The target is a volume per atom of 12.4 Å³ ± 0.4 Å³. Among 13 crystals that contain lanthanum, candidates are calculated one by one using SevenNet-0 (SevenNet 0.13.0).

For guidance, the already known mean atomic mass of the candidates is tabulated below.

```
candidate     structure  mean atomic mass (u)
LaAl2Bi5O12          Cm                  71.5
La3ScO6             R-3                  55.8
La2ScGaO6         P-6m2                  48.8
La2ScAlO6        P4/mbm                  44.6
LaCo5            P6/mmm                  72.3
LaAg2BiSe2O2       P4mm                  94.2
La2ScAlO6           R-3                  44.6
CaLaTiAlO6        F-43m                  35.0
LaFe2Pb2         I4/mmm                 133.0
LaCuS2           P2_1/c                  66.6
NaLaTi2O6         I-42m                  35.4
LaB6              Pm-3m                  29.1
CsLaPb2O6        P4/mmm                  78.2
```

Candidates are ordered using a trend found earlier for crystals that contain lanthanum, in which a higher mean atomic mass mostly goes with a larger volume per atom. The first candidate, LaAg2BiSe2O2, gives a volume per atom of 20.2 Å³. The next candidate, NaLaTi2O6, has a lower mean atomic mass of 35.4 u, chosen because the last result was too high. Its result is 11.8 Å³. The result is too low. Next is a crystal with a higher mean atomic mass: La2ScAlO6 (P4/mbm), with 44.6 u. It gives 12.2 Å³. With this result, the crystal matching the target of 12.4 Å³ is found.